**Search over thickness of a film with (001) faces for a chosen minimum direct gap of SrO (rock salt)**

Target for SrO (rock salt): a minimum direct gap of 2.568 eV, within 0.008 eV. I vary the thickness of a film with (001) faces and calculate each setting with PBE in CP2K. I can only run the calculations at 7.8, 10.4, 13 and 15.6 Å.

Run 1, at 7.8 Å, gives 2.495 eV. With the first run at an end of the range and its value too low, only settings on one side remain. I tried 10.4 Å and got 2.571 eV. That is within the tolerance, so I stop here after two runs.